For GaIn2SeS3 (P3m1), we look for the pressure that brings the density to 4.67 g/cm³, within 0.03 g/cm³. The runs are done with PBE+D3 in CP2K 2026.2. Runs can only be done at 0, 1.5, 3, 4.5 and 6 GPa. Nothing in between is available.

At 0 GPa, the first calculation yields 4.48 g/cm³. We know that pressure raises the density. With the value so far too low, the next setting to try is 3 GPa. It gives 4.79 g/cm³. A straight line through the last two runs reaches the target at about 1.8 GPa. The nearest available setting is 1.5 GPa, which gives 4.65 g/cm³. This lies within the tolerance, and the search ends.

For reference, the runs are collected here in the order in which they were carried out.

```
pressure (GPa),density (g/cm³)
0,4.48
3,4.79
1.5,4.65
```